### Setting the shear strain between [0001] and [11-20] to match a wanted mean nearest-neighbour distance for NiPt (R-3m)

At what shear strain between [0001] and [11-20] does NiPt (R-3m) reach a mean nearest-neighbour distance of 2.5855 Å, to within 0.0020 Å? To find out, we run PET-OMat-S calculations in UPET 0.3.1 at several settings. Only the following settings are available for runs: 0, +1.5, +3 and +4.5 %.

To begin, we calculate at 0 %. The result is 2.6337 Å.

With the first run at the end of the range already too high, every remaining candidate lies on one side. The workflow picks +1.5 % and obtains 2.6171 Å.

From the last two runs, a linear estimate lands at about +4.4 %. The closest setting we have is +4.5 %. There the value is 2.5845 Å.

This is within the tolerance of the target, so the search stops here.